**Which of the crystals of space group P-6m2 has the wanted elastic constant C33**

We look for a crystal with an elastic constant C33 of 46 GPa, allowing 5 GPa. There are 13 candidates, all crystals of space group P-6m2. The calculations use PET-MAD-S 1.6+D3(BJ) in UPET, one candidate at a time.

The formation energy of every candidate is known from earlier calculations. Here they are.

| candidate | formation energy (eV/atom) |
|---|---|
| MoTeSe | −0.51 |
| InSe | −0.67 |
| MgZnPF | −1.50 |
| Y5AlAs6 | −1.31 |
| Y4As2S3 | −1.95 |
| GaInTeSe | −0.56 |
| GaSe | −0.69 |
| GaInSeS | −0.70 |
| MgZnSe2 | −1.02 |
| Ga4Se3S | −0.72 |
| Y5AlP6 | −1.35 |
| WMoSe2S2 | −0.87 |
| GaTlTeSe | −0.36 |

Earlier results for crystals of space group P-6m2 help here. In these, the elastic constant C33 is mostly lower when the formation energy is higher.

The first candidate is WMoSe2S2. Its elastic constant C33 comes out as 57 GPa.

That is too high. So a crystal with a higher formation energy is next: GaInSeS, with −0.70 eV/atom. It gives 38 GPa.

Linear estimate for the formation energy: about −0.77 eV/atom. Nearest remaining candidate: Ga4Se3S, with −0.72 eV/atom. Result: 44 GPa.

This crystal fits. The search stops here.